Search of crystals of space group P-6m2 for a target elastic constant C33

Among 13 crystals of space group P-6m2, one with an elastic constant C33 of 263.86 GPa, within 20.00 GPa, is sought. Calculations use PET-OMat-S in UPET, one candidate per run.

Known volumes per atom of the candidates, from earlier calculations, are as follows.

\begin{tabular}{lr}
\hline
candidate & volume per atom (Å³) \\
\hline
Rb6AsP & 43.718 \\
Si3GePb2 & 27.786 \\
Ni7Sn4 & 14.788 \\
TiCo6W & 11.492 \\
Na6SiTe & 29.259 \\
InCu2Sb & 19.123 \\
Ti5C2N3 & 10.200 \\
Ni2Pd2SiGe & 13.332 \\
Co5Ni2SiGe3 & 12.070 \\
VMoB4 & 8.802 \\
TiWSN & 12.611 \\
W3MoN4 & 10.311 \\
GaAg6Sn & 18.529 \\
\hline
\end{tabular}

The choice of candidate follows a trend seen in earlier results for crystals of space group P-6m2. There, a larger volume per atom mostly comes with a lower elastic constant C33.

The first candidate is W3MoN4, with an elastic constant C33 of 565.21 GPa. The last value is too high. Moving to a larger volume per atom, the next candidate is InCu2Sb, with 19.123 Å³. It gives 113.35 GPa. Joining the last two results by a straight line gives a volume per atom of roughly 16.188 Å³ for the target. The closest candidate left is Ni7Sn4, with 14.788 Å³. It gives 238.61 GPa. By a linear estimate from the last two results, the target lies at a volume per atom near 13.914 Å³. Ni2Pd2SiGe, at 13.332 Å³, is the closest remaining candidate and gives 238.31 GPa. The rule of thumb fails for Ni2Pd2SiGe, whose result moved away from the target. The volume per atom is not the sole influence. Further candidates follow. Since the value falls short of the target, Co5Ni2SiGe3 is chosen next for its smaller volume per atom of 12.070 Å³. Result: 275.32 GPa. With 275.32 GPa, Co5Ni2SiGe3 meets the target of 263.86 GPa.